This entry determines the strain along [1-100] under uniaxial stress at which the uniaxial stress of Ga3In3AsP5 (P3m1) reaches 1.680 GPa, within 0.200 GPa, using r2SCAN calculations in VASP. Runs exist for -2, -1, +1 and +2 % only.

The first run, at +1 %, gives 1.103 GPa.

At this point the value is too low. From physics, more stretching needs more tensile stress, so +2 % comes next, with a result of 2.173 GPa. The search ends without a match. The target of 1.680 GPa falls between the results for +1 % and +2 %, two neighbouring settings, and neither is within the tolerance. +2 % is closer, with 2.173 GPa, and a straight line between the results meets the target at about +1.5 %.